## Locating the pressure at which ZnGeN2 (Ima2) attains a prescribed lattice parameter b

This section follows a search for the pressure that gives ZnGeN2 (Ima2) a lattice parameter b of 7.21 Å, within 0.05 Å, the lattice parameter b being calculated with PET-OMat-S in UPET. Only the settings 0, 5, 10 and 15 GPa are open to calculation, which means that the value in question has to be located within this fixed set.

We begin at 15 GPa, where the calculation gives 6.49 Å.

It is known that pressure usually shortens the lattice parameters. With the current value too low, this fixes the side on which the search must continue, and the run with 10 GPa returned 6.79 Å.

A linear estimate from the last two results places the target at about 3.0 GPa, so the next run is made at 5 GPa, the closest setting available, and gives 7.20 Å.

The result falls within the tolerance of the target, and the search is complete after three runs.